## Searching crystals of two elements for a given elastic constant C11

We are looking among 10 crystals of two elements for one with an elastic constant C11 of 431 GPa, give or take 10 GPa. Each candidate is calculated separately with PBEsol in Quantum ESPRESSO 7.5.

For each candidate, the volume per atom is already known from earlier calculations, as listed here.

<table>
<tr><th>candidate</th><th>structure</th><th>volume per atom (Å³)</th></tr>
<tr><td>Ta3Au</td><td>Pm-3n</td><td>17.314</td></tr>
<tr><td>BeAu</td><td>CsCl type</td><td>12.536</td></tr>
<tr><td>SnO</td><td>rock salt</td><td>15.946</td></tr>
<tr><td>AgMo3</td><td>Cu3Au type</td><td>15.355</td></tr>
<tr><td>PdPt3</td><td>Cu3Au type</td><td>14.840</td></tr>
<tr><td>CrSi2</td><td>P6_222</td><td>11.585</td></tr>
<tr><td>SiSe2</td><td>P3_221</td><td>24.664</td></tr>
<tr><td>Al3Cu</td><td>I4/mmm</td><td>14.715</td></tr>
<tr><td>VSe</td><td>rock salt</td><td>17.526</td></tr>
<tr><td>LaIn</td><td>CsCl type</td><td>29.534</td></tr>
</table>

The choice follows a trend seen for crystals of two elements. Earlier results show that a larger volume per atom mostly comes with a lower elastic constant C11.

First up is LaIn, which gives 65 GPa.

That is too low, so the next pick has a smaller volume per atom: Al3Cu, at 14.715 Å³. It gives 172 GPa.

Too low. We move to a smaller volume per atom and take CrSi2, with 11.585 Å³, which gives 435 GPa.

That matches the target 431 GPa within the tolerance, so this is the crystal we wanted.